Which biaxial strain in the (001) plane brings the volume per atom of CaPd2P2 (I4/mmm) to 16.453 Å³, give or take 0.030 Å³? Runs with PBEsol in VASP settle it. The available runs cover 0, +1, +2 and +3 % and nothing in between.

Starting from 0 %, the calculation gives 16.294 Å³.

So far the result is too low, and stretching a crystal usually gives it more volume. That points the search toward +2 %, where the value becomes 16.638 Å³.

Drawing a straight line through the last two points puts the target near +0.9 %. The closest setting we can use is +1 %, and it yields 16.466 Å³.

This result falls inside the tolerance, and the search stops here.